Setting the volume per atom of Ba2CrHgS4 (P4/mmm) by means of biaxial strain in the (001) plane

At which biaxial strain in the (001) plane does the volume per atom of Ba2CrHgS4 (P4/mmm) come to 27.560 Å³, within 0.100 Å³? The search answers this with PBEsol calculations in the unnamed plane-wave code. Calculations are available only at -3, -1.5, 0, +1.5 and +3 %.

At 0 %, the first run gives 28.149 Å³. A result that is too high calls for a change of setting. The change is chosen because stretching a crystal usually gives it more volume. -3 % is taken next. It yields 26.934 Å³. The last two runs define a straight line. It meets the target at about -1.5 %. The next run is at -1.5 %, the nearest available setting, and gives 27.532 Å³. This is within the tolerance. The search ends here.